We seek the biaxial strain in the (110) plane at which the strain normal to the plane of ZnS (zinc blende) reaches -0.7 % within 0.1 %, using calculations with PET-MAD-S 1.6 in UPET. Computations were restricted to -2, -1, +1 and +2 %.

Starting at +2 %, the result is -1.4 %.

The result is too low. It is known that a crystal that is stretched in a plane usually gets thinner across it, which points to +1 %. The run at +1 % gives -0.7 %.

This is within tolerance of the target, and the search ends.